Biaxial strain in its plane needed for a given band gap in ZrPtSe3S (single layer)

At what biaxial strain in its plane does the band gap of ZrPtSe3S (single layer) come to 1.089 eV, within a tolerance of 0.010 eV? Calculations with HSE06@PBE in GPAW are used to find out. The crystal structures used here had been relaxed beforehand with PBEsol. For this question the available runs cover -1.5, -0.75, 0, +0.75 and +1.5 % only.

The search begins at 0 %, where the result is 1.218 eV. That is above the target, but one run alone does not reveal the direction to take. A second run at −0.75 % yields 1.155 eV. A straight line through the last two runs reaches the target at about −1.54 %. The nearest available setting is −1.5 %, which gives 1.087 eV. The result lies within the allowed deviation from the target, so the search ends after three runs.

The following table gathers all of these runs in the order in which they were carried out.

| strain (%) | band gap (eV) |
|---|---|
| 0 | 1.218 |
| −0.75 | 1.155 |
| −1.5 | 1.087 |